Search among crystals that contain niobium for a target maximum zone-centre phonon frequency without LO shift

Among 11 crystals that contain niobium, a maximum zone-centre phonon frequency without LO shift of 179.2 cm⁻¹ (tolerance 20.0 cm⁻¹) is sought. Each candidate is calculated in turn with MACE-MPA-0 using MACE.

From earlier calculations, the mean nearest-neighbour distance values are as follows.

```
candidate            mean nearest-neighbour distance (Å)
BaSrHfNbO6 (Pmmm)                                 2.2401
TaNb2Co8Mo (P-4m2)                                2.4913
Sr2LaNbO6 (Pmm2)                                  2.1122
K2NbVO6 (Fm-3m)                                   2.1080
TiNb4CN4 (P3m1)                                   2.2105
ScNbO4 (P2_1/c)                                   2.0210
NbGaPb2O6 (P4/mmm)                                2.1481
BaSr2Nb3O9 (P4/mmm)                               2.2082
TaNb2P3 (Immm)                                    2.4631
NbPtIrW (Pmm2)                                    2.7649
Hf2TiNbSi8 (Pmm2)                                 2.5382
```

For crystals that contain niobium, previous results link a larger mean nearest-neighbour distance to a lower maximum zone-centre phonon frequency without LO shift in most cases, which informs the next choice.

The search starts with Hf2TiNbSi8, which gives 440.0 cm⁻¹.

To bring the value down, NbPtIrW is taken next, with a larger mean nearest-neighbour distance of 2.7649 Å. It gives 191.4 cm⁻¹.

This is the crystal sought, and the search ends.